Question: at which share of Al replaced by In does the lattice parameter b of YAl3N4 (Cmmm) reach 9.46 Å, within 0.05 Å? Calculations with PET-OMat-S in UPET 0.3.1 answer it. The set of possible settings is fixed. It consists of 0, 33.3, 66.7 and 100 %.

A first calculation at 66.7 % yields 9.10 Å. The result is below the target. To find the direction, a second run is made at 100 %. Result: 9.48 Å.

The tolerance is met. The search stops here. By interpolation, the value would be exactly 9.46 Å at about 98.2 %.